The task is to find a crystal among 9 crystals of four elements whose formation energy is -0.467 eV/atom. A deviation of 0.100 eV/atom is allowed. We calculate one candidate after another with revPBE in VASP 6.6.1. The table below lists the mean nearest-neighbour distance of each candidate from earlier calculations.

| candidate | structure | mean nearest-neighbour distance (Å) |
|---|---|---|
| Hf2Si2PI | P4mm | 2.6938 |
| BaNbSbO6 | P312 | 2.1054 |
| Sr2HfGeO6 | Fm-3m | 2.1285 |
| Ca2MgGe2Pb | P-4m2 | 3.0661 |
| HfAl2W3C2 | P3m1 | 2.3111 |
| Hf2Si2PBr | P4mm | 2.6588 |
| Hf2TaWN2 | P4mm | 2.2604 |
| TiNbAl4Ru2 | P-4m2 | 2.7202 |
| Sr2ZrHfO6 | Fm-3m | 2.2581 |

We know something about crystals of four elements from earlier results. Their mean nearest-neighbour distance and formation energy mostly rise together. So a candidate with a larger mean nearest-neighbour distance likely has a higher formation energy.

Sr2HfGeO6 is calculated first. Its formation energy is -2.652 eV/atom.

This is too low. So we pick a crystal with a larger mean nearest-neighbour distance: TiNbAl4Ru2, with 2.7202 Å. It gives -0.439 eV/atom.

The tolerance is met. We have found the crystal we were looking for.